Goal of this search: a density of states near the Fermi level of 0.723 states/eV per atom for YAu (CsCl type), with a tolerance of 0.010 states/eV per atom. The setting varied is thickness of a film with (110) faces. Calculations use revPBE in GPAW. The structures were relaxed beforehand with PBE, a different method. We may pick from 5.1, 7.6, 10.2 and 12.7 Å. No other setting can be run.

We start at 5.1 Å. The result is 0.971 states/eV per atom. At the end of the range, the first run gave a value that is too high. That leaves settings on one side only. Next is 7.6 Å, which gives 0.842 states/eV per atom.

That step went the right way, but not far enough. So 10.2 Å, further on, comes next. It gives 0.785 states/eV per atom. Right direction, too short a step. We go on to 12.7 Å and get 0.725 states/eV per atom. The result matches 0.723 states/eV per atom within the tolerance. We stop here.